A formation energy of -1.8029 eV/atom, to within 0.0600 eV/atom, is wanted from among 10 crystals of space group P4/mmm that contain phosphorus. The formation energy is worked out in UPET with PET-MAD-S 1.6, one crystal at a time. Values of volume per atom for the candidates come from earlier calculations and are given below.

| candidate | volume per atom (Å³) |
|---|---|
| Zn2SnPCl3 | 21.92 |
| CuSnPF | 17.38 |
| TaNbP2 | 16.25 |
| MgZn3P2S | 18.77 |
| In2SbP | 24.62 |
| CuGePF | 14.86 |
| SrCaPBr | 28.53 |
| Mg2SnPCl3 | 22.79 |
| Sc2PCl3 | 22.87 |
| CuPbPF | 19.11 |

Earlier results suggest a rule for crystals of space group P4/mmm that contain phosphorus. Those with a larger volume per atom mostly show a lower formation energy, and the next candidate is picked accordingly. For Sc2PCl3, the first candidate, the formation energy is -1.9109 eV/atom. Since the value is too low, Zn2SnPCl3 is chosen for its smaller volume per atom of 21.92 Å³. Its result is -0.6826 eV/atom. Joining the last two points with a straight line gives a volume per atom near 22.79 Å³. Mg2SnPCl3, with 22.79 Å³, is nearest among the rest and gives -1.2119 eV/atom. Nothing suitable turned up in three runs. The guiding rule, applied to the results to date, places the volume per atom between 22.79 Å³ and 22.87 Å³. No untested candidate lies in that interval. The closest value was that of Sc2PCl3, at -1.9109 eV/atom.